Search among crystals that contain gallium for a target formation energy

The aim was to find, among 10 crystals that contain gallium, one whose formation energy is −0.6664 eV/atom to within 0.0100 eV/atom. I used PET-MAD-S 1.6+D3(BJ) in UPET 0.3.1 and calculated one candidate at a time.

I start from the volumes per atom obtained in earlier calculations, which the table below gives for each candidate.

| candidate | volume per atom (Å³) |
|---|---|
| GaInAs2 (Cm) | 25.1 |
| Ga8Se7S (P3m1) | 24.0 |
| AlGaAg2Te4 (I-4) | 30.2 |
| Be2GaN2Cl (P-6m2) | 9.7 |
| AlGa3In2As3P3 (P1) | 22.9 |
| Al3GaAs2P2 (Fmm2) | 21.3 |
| Ga3InN4 (P3m1) | 12.3 |
| Ga4Te3Se (P-6m2) | 28.7 |
| GaInTe2 (R3m) | 32.7 |
| Ga2CuAgTe3Se (P1) | 27.0 |

I relied on a trend seen in earlier results for crystals that contain gallium: where the volume per atom is larger, the formation energy is mostly higher as well.

I started with Al3GaAs2P2, which gives −0.6054 eV/atom. The result lies above the target, so the next candidate was Ga3InN4, with a smaller volume per atom of 12.3 Å³. Its result is −0.5250 eV/atom. Here the result for Ga3InN4 went against the rule of thumb, away from the target. Since the volume per atom does not settle it, the search continues. Since the result is too high, the next candidate has a smaller volume per atom. I chose Be2GaN2Cl (9.7 Å³), which gives −0.6602 eV/atom. I stopped at Be2GaN2Cl, which gives −0.6602 eV/atom and so meets the target.